# Screening of crystals that contain tin for a target minimum direct gap

Sought: a crystal, out of 16 crystals that contain tin, whose minimum direct gap is within 0.100 eV of 1.300 eV. Method: SCAN. Program: VASP. One candidate per run.

Values of the mean nearest-neighbour distance from earlier calculations are given for each candidate in the table below.

| candidate | structure | mean nearest-neighbour distance (Å) |
|---|---|---|
| HfSnO4 | P-4m2 | 2.0238 |
| Ca2TiSnO6 | P4/mmm | 2.0982 |
| GeSn5N8 | F-43m | 2.0561 |
| LaTaSn2O6 | Fm-3m | 2.2191 |
| SnPbBi2O6 | Pmm2 | 2.1377 |
| KYSn2O6 | Amm2 | 2.1285 |
| TiGeSn2Se4S4 | C2 | 2.3235 |
| Si7Sn | P-4m2 | 2.3879 |
| Ti2SnPbO6 | P4/mmm | 2.1181 |
| LuAuSn | half-Heusler | 2.8321 |
| SnO2 | rutile | 2.0569 |
| BaTi2SnO6 | P4/mmm | 2.1293 |
| Si5GeSn2 | Cmm2 | 2.4380 |
| CsSnI2Br | P4/mmm | 3.2596 |
| ZrGe2SnO8 | Cmmm | 1.9323 |
| Sn3N4 | P6_3/m | 2.0309 |

Earlier results for crystals that contain tin show that those with a larger mean nearest-neighbour distance mostly have a smaller minimum direct gap. This guides the choice of candidates.

ZrGe2SnO8 is taken first. Result: 2.399 eV. Since the result exceeds the target, the search turns to TiGeSn2Se4S4, whose mean nearest-neighbour distance is larger, at 2.3235 Å. Its result is 1.294 eV. This crystal satisfies the tolerance for the target value 1.300 eV, which ends the search after two runs.